# Progress on adjusting biaxial strain in the (001) plane to bring the mean nearest-neighbour distance of TiTaO4 (P-42_1m) to a target value

Using PBEsol in GPAW, we search for the biaxial strain in the (001) plane that brings the mean nearest-neighbour distance of TiTaO4 (P-42_1m) to 1.9735 Å, accepting any result within 0.0010 Å. The available settings are -2.25, -1.5, -0.75 and 0 %, and any answer must come from this list.

The first run, at 0 %, gives 1.9875 Å.
Our current value was too high. Physics helps here: stretching a crystal usually moves its atoms apart. That fixes the side of the next setting, −1.5 %, and the run there gave 1.9737 Å.
That result falls inside the tolerance, and the search ends after two runs.